Finding the strain along [0001] under uniaxial stress at which Mg2SeS (P3m1) reaches a target band gap

The question is at which strain along [0001] under uniaxial stress the band gap of Mg2SeS (P3m1) reaches 3.67 eV, within 0.01 eV. This can be answered with calculations using r2SCAN+D3(BJ) in GPAW. The set of settings is fixed at -1, 0, +1 and +2 %, and runs outside that set are not possible.

At 0 % the result is 3.61 eV. The result falls short of the target, but one point gives no direction. A run at +2 % gives 3.47 eV. Drawing a straight line through the last two points puts the target near -0.9 %. I used -1 %, the closest available setting, and got 3.67 eV. That counts as a match for the target, and the search is finished after three runs.